**Which of the crystals of two elements has the minimum direct gap we need**

This search covers 11 crystals of two elements and looks for a minimum direct gap of 4.817 eV within 0.100 eV, using r2SCAN as implemented in the unnamed plane-wave code for one candidate after another.

For each candidate, the volume per atom is known from earlier calculations and is given in the following table.

```
candidate    structure  volume per atom (Å³)
HfSe2           Pca2_1                 22.92
Ga2O3             R-3c                  9.64
Lu2Se3            Immm                 27.34
SnC        zinc blende                 16.09
ThO2          I4_1/amd                 19.79
HfS2          P4_2/nmc                 20.46
GeSe2            I-42d                 28.20
AlN        zinc blende                 10.43
AlN                R3m                 10.42
SrN6              Fddd                 14.90
GeO2            P3_221                 13.59
```

Among crystals of two elements, a larger volume per atom mostly goes with a smaller minimum direct gap, according to earlier results. This tells us where to look first.

First up is ThO2, with a result of 3.492 eV.

That is too low, so next we take a crystal with a smaller volume per atom: GeO2, whose volume per atom is 13.59 Å³. It gives 4.275 eV.

Too low. The next candidate is AlN (zinc blende), with a smaller volume per atom of 10.43 Å³, and it gives 4.842 eV.

That is close enough to 4.817 eV, and this crystal is the one we were after.